## Finding the pressure that gives Ti (bcc) a chosen volume per atom

Calculations in VASP with PBE are used here. They should find the pressure at which Ti (bcc) reaches a volume per atom of 15.2 Å³, within 0.2 Å³. Only a limited set of settings is available. It consists of 0, 5, 10 and 20 GPa.

We start at 0 GPa. The result is 17.2 Å³. We know that pressure lowers the volume per atom. The current value is too high. This points to 5 GPa as the next setting. The result is 16.4 Å³. By a straight line through the last two points, the target lies at about 12.5 GPa. The run at 10 GPa, the nearest setting, gives 15.8 Å³. Right direction, too short a step. We go on to 20 GPa and get 14.8 Å³. Between 10 GPa and 20 GPa lies the target, 15.2 Å³. These two settings are neighbours. Yet neither result is within the tolerance. The nearer one is 20 GPa, giving 14.8 Å³. Drawing a straight line between them, the target is reached at about 16.0 GPa.